Can one of 9 films that contain sulfur reach an ionisation energy of 6.43 eV? A match within 0.06 eV counts. We test candidates one after another with PBEsol, run in GPAW.

Past calculations have worked out the band gap for each of these crystals. The table below collects them.

```
candidate         crystal structure    film  band gap (eV)
PbS(110)                  rock salt  12.5 Å           0.95
CdZnS2(11-20)                   R3m   3.9 Å           2.38
Si2CSO(010)                      Cc   9.3 Å           2.00
GaCuS2(11-20)                  P3m1   3.7 Å           1.90
MgZnSeS(11-20)                 P3m1   4.0 Å           3.25
Al2S3(10-11)                   R-3c   5.0 Å           1.90
Pb6Te3Se2S(010)                C2/m  19.9 Å           0.34
Sn3Te2S(10-10)                P-3m1   7.5 Å           0.46
Sn2PbSe2S(10-10)              P-3m1   7.3 Å           0.44
```

For films that contain sulfur, earlier results point one way. When the band gap is larger, the ionisation energy is mostly higher too. That helps decide which candidate to try. The first candidate is Si2CSO(010). Its ionisation energy comes out at 6.24 eV. That falls short. Next is CdZnS2(11-20), whose band gap is larger at 2.38 eV. The calculation yields 6.05 eV. CdZnS2(11-20) breaks the rule of thumb. Its result is further from the target. Other things besides the band gap matter. The search continues. To bring the value up, we need a larger band gap. MgZnSeS(11-20) has 3.25 eV and gives 6.45 eV. This is the crystal the search was looking for.